We look for the strain along [110] under uniaxial stress at which LiH (rock salt) has a transverse strain of -0.103 %, within 0.020 %, using PBE in VASP. Keep in mind that runs can be done only at -3, -1.5, +1.5 and +3 %.

Starting at +3 %, we get -0.195 %.

Our value is too low. It is known that a crystal that is stretched in one direction usually shrinks across it. Following that, we try -1.5 % and obtain 0.093 %.

A straight line through the two latest results hits the target at about +1.6 %. The closest setting is +1.5 %, with a result of -0.097 %.

This meets the target of -0.103 % within the tolerance, so no further runs are needed. In total the search took three runs.